**Screening crystals of space group P3m1 that contain selenium by density**

The question here is which of 14 crystals of space group P3m1 that contain selenium has a density of 5.17 g/cm³, within 0.20 g/cm³. We calculate the density for one candidate at a time, using LDA in VASP 6.6.1.

Each candidate's mean atomic mass is already available and is shown in the table.

\begin{tabular}{lr}
\hline
candidate & mean atomic mass (u) \\
\hline
W2TeSe3 & 122 \\
MgZnSe2 & 62 \\
GaAuSeS & 94 \\
ReWSeS3 & 91 \\
MgZnSeS & 50 \\
Cu2TeSe & 83 \\
CdPbSe2 & 119 \\
InAuSeS & 106 \\
Cd6SeS5 & 76 \\
AlAuSeS & 84 \\
Al2SeS & 41 \\
CaZnSeS & 54 \\
MgPbSe2 & 97 \\
VWTe2SeS & 100 \\
\hline
\end{tabular}

For crystals of space group P3m1 that contain selenium, earlier calculations show that the density is mostly higher where the mean atomic mass is higher. We made use of this trend when choosing candidates.

We start with VWTe2SeS, which gives 8.09 g/cm³.

Since the value is too high, the next choice is MgZnSe2, with a lower mean atomic mass of 62 u. Its result is 4.37 g/cm³.

A linear estimate from the last two results gives a mean atomic mass of about 70 u. The closest remaining candidate is Cd6SeS5, at 76 u. It gives 5.14 g/cm³.

That matches the target of 5.17 g/cm³, and the search stops after three runs.